The aim is to find the strain along [001] under uniaxial stress at which SnSiO4 (Cmmm) attains a band gap of 3.717 eV, to within 0.005 eV. Calculations with HSE06@PBE in GPAW provide the answer. A prior relaxation with PBE supplies the crystal structures for these calculations. Only the settings -1, -0.5, 0, +0.5 and +1 % enter the calculations, so the answer must come from among them.

At +1 %, the first calculation yields 3.612 eV. Because the opening run already sits at the end of the range and falls short of the target, the search can only continue in one direction. The next run uses +0.5 % and yields 3.638 eV.

A linear estimate places the target at about -1.02 %. Taking the nearest available setting, -1 %, we obtain 3.714 eV. This is within the tolerance of the target value, so the search ends.